**Finding the pressure at which Ga4BiAs3 (Pmm2) reaches a target lattice parameter a**

Task: find the pressure that gave Ga4BiAs3 (Pmm2) a lattice parameter a of 3.99 Å, to within 0.01 Å. The calculations were done with PBEsol in GPAW. Runs could be carried out only at 0, 2, 4, 6 and 8 GPa, so the search was restricted to these settings.

We began at 0 GPa and obtained 4.13 Å. The result so far was too high. Since pressure usually shortens the lattice parameters, the next run used 2 GPa, which gave 4.09 Å. Since the last step had not gone far enough, we continued to 6 GPa, which gave 4.02 Å. A straight line through the last two runs reached the target at about 7.7 GPa. The nearest available setting was 8 GPa, which gave 3.99 Å. This was within the tolerance of the target, and the search ended after four runs.